At which share of Si replaced by Ge does the volume per atom of SnSiO4 (P2) reach 16.126 Å³, within 0.030 Å³? We answer this with MACE-MPA-0 calculations in MACE 0.3.16. The accessible settings are restricted to 0, 33.3, 66.7 and 100 %.

The run at 100 % returns 16.436 Å³. The first run, at an extreme setting, gave a value too high, so only settings on one side remain. 66.7 % is next and gives 16.410 Å³. The step went the right way but not far enough, so 0 % follows. It gives 15.863 Å³. A straight line through the last two runs reaches the target at about 32 %. The nearest available setting, 33.3 %, gives 16.139 Å³. This meets the target of 16.126 Å³ within tolerance, ending the search after four runs.